### Finding the strain along [1-100] under uniaxial stress that gives MgCdSn2O6 (R3) the wanted band gap

The question is simple to state: what strain along [1-100] under uniaxial stress gives MgCdSn2O6 (R3) a band gap of 1.73 eV, to within 0.01 eV? Calculations with PBEsol in VASP 6.6.1 provide the answer. I can only run the calculation at the following settings: -1, 0, +1 and +2 %.

A run at +2 % comes first, and it yields 1.63 eV. At the extreme setting I started from, the result was too low. With just one direction left open, +1 % is next, and it gives 1.67 eV. The last step went the right way but not far enough, so I go further, to 0 %. It gives 1.70 eV. A straight line through the last two runs reaches the target at about -1.0 %. The nearest setting available is -1 %, which gives 1.73 eV. That is close enough to the target of 1.73 eV, and I stop after four runs.